### Screening films with (110) faces for a chosen electron affinity

Goal: among 12 films with (110) faces, find one whose electron affinity is 4.6 eV within 0.1 eV. Calculations use PBEsol in Quantum ESPRESSO, one crystal at a time. All crystal structures had been relaxed with PBE before these calculations.

The table lists the band gap of each candidate from earlier calculations.

```
candidate       crystal structure                     film  band gap (eV)
Y2Si2O7(110)                 C2/m                   16.3 Å          4.210
CsH(110)                CsCl type                   13.6 Å          2.159
LiNO2(110)                   Imm2                   13.9 Å          2.012
SiO2(110)                     I-4                   18.8 Å          3.797
PbSe(110)               rock salt                    8.7 Å          1.105
LaNO4(110)               I4_1/amd                   10.0 Å          3.101
GeSiC2(110)                 I-42d         11.1 Å, H-capped          1.940
GaP(110)              zinc blende                    9.7 Å          0.954
AlP(110)              zinc blende                   17.5 Å          1.081
HgSe(110)             zinc blende                    6.6 Å          0.620
C(110)                    diamond          3.8 Å, H-capped          2.797
Cd5Te3Se2(110)                  –  12 Å, Se at the surface          0.919
```

Among films with (110) faces, band gap and electron affinity mostly move in opposite directions: a larger band gap tends to mean a smaller electron affinity. This guides our choice.

We start with PbSe(110), which gives 3.7 eV. Since the result is too low, the next candidate has a smaller band gap: HgSe(110), at 0.620 eV, giving 4.8 eV. Fitting a straight line to the last two results points to about 0.708 eV in band gap. Among those left, Cd5Te3Se2(110) is nearest with 0.919 eV. Its result is 4.5 eV. This crystal is the one we were looking for.